## Tuning the mean nearest-neighbour distance of GeTe (P4/nmm) by varying the thickness of a film with (001) faces

We sought the thickness of a film with (001) faces at which the mean nearest-neighbour distance of GeTe (P4/nmm) reaches 2.7847 Å, within 0.0020 Å. The mean nearest-neighbour distance was calculated with PBEsol in the unnamed code. Only 4.4, 8.8, 13.3 and 17.7 Å are available as settings for the runs.

A first calculation at 17.7 Å yields 2.8032 Å. An extreme setting was tried first. It gave a value that was too high, which left settings on one side only. The second run, with 8.8 Å, gave 2.7679 Å. The results at 8.8 Å and 17.7 Å bracket the target. A run at 13.3 Å, between them, gives 2.7861 Å. The result is close enough to 2.7847 Å, so no further runs were needed.